## Finding the biaxial strain in the (100) plane at which FeSeS (Pmn2_1) reaches a target minimum direct gap

Using PBEsol in VASP, I look for the biaxial strain in the (100) plane at which FeSeS (Pmn2_1) reaches a minimum direct gap of 1.082 eV, within 0.020 eV. Available settings: -2.4, -1.2, 0, +1.2 and +2.4 %. Calculations at other settings are not possible.

At 0 %, the result is 1.030 eV. The value is below the target. To find the direction, I run a second point at +1.2 %, which gives 0.931 eV. The value moved away from the target, so I go the other way, to -2.4 %. It gives 1.166 eV. A linear estimate from the two latest runs gives about -1.1 %. The closest setting I can use is -1.2 %. It gives 1.094 eV. That is within the tolerance, so the search ends here.